Among 13 point defects in crystals that contain aluminium, we search for one with a substitution energy of 4.45 eV, within 0.30 eV. Candidates are calculated one at a time with r2SCAN in VASP 6.6.1. Each candidate's change in volume per atom, as obtained in earlier calculations, is given in the table.

| candidate | crystal structure | defect | change in volume (%) |
|---|---|---|---|
| Ti3Al | P6_3/mmc | Ge-doped, cell of 24 atoms | −0.725 |
| AlGa2In2Sb5 | R3m | Cd-doped, cell of 40 atoms | 0.490 |
| AlN | wurtzite | Ge-doped, cell of 48 atoms | 3.798 |
| TiNbAl2Ru4 | P4/mmm | Ga-doped, cell of 32 atoms | 0.054 |
| Ga3AlN4 | P-43m | Pb-doped, cell of 32 atoms | 4.215 |
| AlIn3PN3 | P3m1 | Ga-doped, cell of 32 atoms | −1.991 |
| LuAl3 | P6_3/mmc | Cd-doped, cell of 24 atoms | 1.195 |
| Al3Ru2 | I4/mmm | Zn-doped, cell of 25 atoms | 0.109 |
| Al7As5P2 | R3m | Be-doped, cell of 42 atoms | −1.127 |
| Ti4Nb3Al9 | P4/mmm | Zr-doped, cell of 32 atoms | 1.210 |
| Sc4AlN5 | I4/m | Sn-doped, cell of 30 atoms | 0.139 |
| AlRu2Mo | Heusler | Ga-doped, cell of 32 atoms | 0.082 |
| Li3AlGa2O6 | C2/m | Ni-doped, cell of 48 atoms | 1.583 |

For point defects in crystals that contain aluminium, earlier results show changes in volume per atom and substitution energies rising together in most cases, and the choice of candidates follows this.

1. First, Cd-doped AlGa2In2Sb5 is calculated: 0.63 eV.
2. The value is below the target. A candidate with a larger change in volume per atom, Ni-doped Li3AlGa2O6 at 1.583 %, gives 4.63 eV.

This lies within tolerance, so this crystal is the one sought.